The thickness of a film with (110) faces at which InP (zinc blende) reaches a target ionisation energy

I looked for the thickness of a film with (110) faces at which the ionisation energy of InP (zinc blende) reaches 5.81 eV, within 0.01 eV, by calculating it with HSE06@PBE in GPAW 26.7.0. I took the geometries from a prior relaxation with PBE. Only 4.2, 8.4, 12.6 and 16.9 Å can be used as settings.

At 12.6 Å, the first calculation yields 5.57 eV. Because the result is too low and a single point gives no direction, the next run was at 8.4 Å. It yields 5.62 eV. The last step went in the right direction but not far enough, so I continued to 4.2 Å. It gives 5.81 eV. This is within the tolerance of the target, so I stopped the search here.